## Searching over the thickness of a hydrogen-capped film with (111) faces for a wanted electron affinity of Si (diamond)

Which thickness of a hydrogen-capped film with (111) faces gives Si (diamond) an electron affinity of 3.71 eV? A result within 0.01 eV counts as a hit. Runs are made with r2SCAN in VASP 6.6.1. These calculations start from structures relaxed with PBE. Only a fixed set of settings is available. These are 9.5, 12.6, 15.8 and 18.9 Å.

We begin with 18.9 Å. This gives 3.81 eV. The first run sits at one end of the available settings. Its value is too high. Settings on one side remain to be tried. Next comes 12.6 Å, with a result of 3.71 eV. The result agrees with 3.71 eV within the tolerance. The search ends after two runs.